**Strain along [100] under uniaxial stress required for a given volume per atom of Pb6TeSe2S3 (P2/m)**

The objective is a volume per atom of 29.471 Å³ for Pb6TeSe2S3 (P2/m), to within 0.020 Å³, by adjusting the strain along [100] under uniaxial stress. Each run is a PET-OMat-S calculation in UPET. Only the following settings can be evaluated: -3, -2, -1 and 0 %.

At 0 %, the initial run gives 29.528 Å³. With the result too high, the next setting is chosen on the side indicated by physics: stretching a crystal usually gives it more volume. The run at −2 % returns 29.335 Å³. A straight line through the last two runs reaches the target at about −0.6 %. The nearest available setting is −1 %, which gives 29.435 Å³. The neighbouring settings −1 % and 0 % give results on either side of 29.471 Å³, and both miss the tolerance. The best available setting is therefore −1 %, with 29.435 Å³. On a straight line between the two results, the target corresponds to about −0.6 %.